## Biaxial strain in the (001) plane as a route to a target minimum optical phonon frequency in SiCN2 (Pmn2_1)

To find the biaxial strain in the (001) plane that brings the minimum optical phonon frequency of SiCN2 (Pmn2_1) to 135 cm⁻¹ within 3 cm⁻¹, runs with PBEsol in the unnamed code are made at several settings. Runs could be performed at 0, +1, +2 and +3 % and at no other settings.

The first run, at 0 %, gives 155 cm⁻¹. With the first run placed at the extreme end of the range and its result too high, the search could only move in one direction. +1 % was therefore tried next, giving 137 cm⁻¹. The result falls within the tolerance, which concluded the search.